# Finding the right thickness of a film with (010) faces for the band gap of MgSiN2 (Pna2_1)

The band gap of MgSiN2 (Pna2_1) should come to 2.95 eV, within 0.02 eV. The question is which thickness of a film with (010) faces achieves this, and PBE calculations in VASP settle it. Runs were possible at a fixed set of values, namely 6.5, 9.7, 13 and 16.2 Å.

At 16.2 Å, the first calculation yields 3.00 eV. The first run sat at one end of the range of settings, and its result came out too high. That leaves settings on one side only. The next run, at 9.7 Å, gives 2.88 eV. Between 9.7 Å and 16.2 Å, the value crosses the target. The next step is 13 Å, within that interval. It returns 2.95 eV. It lies within the tolerance of the target. No further run is needed.